**Crystals that contain palladium screened for a target longitudinal speed of sound**

Target: longitudinal speed of sound of 5.2 km/s, within 0.1 km/s, among 16 crystals that contain palladium. Method SevenNet-l3i5, program SevenNet, one candidate per run. For reference, the volume per atom of each candidate, known from previous calculations, is tabulated here.

| candidate | structure | volume per atom (Å³) |
|---|---|---|
| MnCoPd3Pt3 | P-4m2 | 14.9 |
| Co2Ni2Pd | R-3m | 11.8 |
| GaNiAgPd | Cm | 14.9 |
| FeCo2Pd | P2/m | 12.6 |
| Ni2PdPt | C2/m | 13.5 |
| Cu3Pd3Sn2 | Pmm2 | 15.6 |
| ZnCoPdPt | Pmm2 | 14.3 |
| MnFe2Ni2Pd | Cm | 12.5 |
| Pd3Bi2O2 | R-3m | 19.0 |
| AuPd3 | Cu3Au type | 16.1 |
| AlGaFePd | P4mm | 13.2 |
| EuAl9PdRh | P-6m2 | 18.8 |
| NiPd3Si3Ge | Pm | 14.7 |
| Ni3Pd | Pmmn | 12.1 |
| CoNi2Pd | P2/m | 12.2 |
| ZrNi4Pd | F-43m | 13.1 |

The selection was guided by earlier results for crystals that contain palladium, according to which those with a larger volume per atom mostly have a lower longitudinal speed of sound.

1. Cu3Pd3Sn2 is calculated first: 4.0 km/s.
2. Since the result is too low, Ni3Pd follows, its volume per atom being smaller at 12.1 Å³. It gives 5.2 km/s.

This matches the target within the tolerance, and the search ends with this crystal.